### The ionisation energy of films with (10-11) faces and the search for a target value

The search is among 11 films with (10-11) faces. The target is an ionisation energy of 4.9 eV, within 0.1 eV. Calculations are made singly, with r2SCAN in the unnamed code.

The mean nearest-neighbour distance of each candidate is known from earlier calculations. The values are listed below.

```
candidate          crystal structure                    film  mean nearest-neighbour distance (Å)
Zr2Ge4SO11(10-11)                  –  12 Å, S at the surface                               1.8907
TiZnO3(10-11)                    R-3                   8.4 Å                               1.8558
ZnGeO3(10-11)                    R-3                   8.2 Å                               1.8151
LiNbO3(10-11)                      –   9 Å, O at the surface                               1.8796
MgGeO3(10-11)                    R-3                   4.1 Å                               1.8908
CaMg2Sb2(10-11)                P-3m1                   7.1 Å                               2.8148
Sc6TeO12(10-11)                  R-3                  11.8 Å                               1.9578
Sc2O3(10-11)                   P-3m1                  10.3 Å                               1.9826
CaSnO3(10-11)                    R-3                   4.5 Å                               2.1125
TiFeO3(10-11)                    R-3                   8.3 Å                               1.8662
CoAs2O6(10-11)                 P-31m                  12.1 Å                               1.8273
```

It has been found for films with (10-11) faces that, where the mean nearest-neighbour distance is larger, the ionisation energy is mostly lower. This guides the search. First, Zr2Ge4SO11(10-11) is calculated. The result is 6.7 eV. This is too high. So a crystal with a larger mean nearest-neighbour distance is taken next: CaSnO3(10-11), with 2.1125 Å. It gives 4.8 eV. This crystal is accordingly the one looked for, and no further crystals are examined.